This search varies the biaxial strain in the (010) plane for Ti3GeO8 (Cmmm). The target is an effective hole mass of 2.074 mₑ, give or take 0.007 mₑ. The calculations use PBE in SIESTA. The runs are limited to -2.4, -1.2, 0, +1.2 and +2.4 %.

We start at +1.2 %. The result is 1.998 mₑ.

This lies below the target. A second run at −1.2 % should show which way to go. It yields 2.070 mₑ. This falls within the tolerance of the target value, 2.074 mₑ. The search ends after two runs.